Search among 14 crystals of space group R-3 for a minimum direct gap of 3.0 eV, tolerance 0.1 eV. Each candidate run separately with LDA in CP2K. Geometry came from an earlier relaxation with r2SCAN, not with the method used here. Mean atomic mass is already known for every candidate. Listed below.

```
candidate	mean atomic mass (u)
ScInO3	41.55
ZnSnO3	46.42
LaSn2BiO6	68.13
La2CdNiO6	54.49
MgTiO3	24.03
CdTiO3	41.65
LaPb2BiO6	85.83
Al6MoO12	23.68
GaInF6	37.32
La2ZnNiO6	49.79
CdGeO3	46.61
RbSbF6	40.15
RbSn2P3O12	33.77
MnGeO3	35.11
```

Earlier results on crystals of space group R-3: as the mean atomic mass rises, the minimum direct gap mostly falls. A higher mean atomic mass usually means a smaller minimum direct gap. This guides which candidate to try.

Began with RbSn2P3O12, which gives 3.5 eV.

Too high. Next comes RbSbF6, whose mean atomic mass is higher at 40.15 u. Its result is 5.0 eV.

RbSbF6 moved away from the target, against the rule of thumb. So mean atomic mass is not all that counts. Search continues. Over target, so higher mean atomic mass next. Candidate LaSn2BiO6, mean atomic mass 68.13 u. Result: 1.2 eV.

Linear estimate for mean atomic mass: 54.88 u. La2CdNiO6 is closest among those left, with 54.49 u. Value 1.1 eV.

La2CdNiO6 breaks the trend. Cannot rely on mean atomic mass alone. Search goes on. Under target, so lower mean atomic mass next. Candidate ScInO3, mean atomic mass 41.55 u. Result: 3.3 eV.

From the last two results, a straight line points to a mean atomic mass of about 43.31 u. Ran CdTiO3 (41.65 u): 3.0 eV.

This is the one. We stop here.